At what pressure does SrZrO3 (cubic perovskite) have a mean nearest-neighbour distance of 2.208 Å, within 0.002 Å? Calculations with PBEsol in SIESTA answer this. Of all possible settings, only 0, 2.5, 5 and 7.5 GPa are covered by calculations.

Starting at 0 GPa yields 2.240 Å. So far the result is too high, and pressure usually brings the atoms closer together. The search therefore moves to 2.5 GPa, which gives 2.229 Å. A straight line through the last two runs reaches the target at about 7.3 GPa. The nearest available setting is 7.5 GPa, which gives 2.209 Å. That result meets the target of 2.208 Å within the tolerance, so no further runs are needed.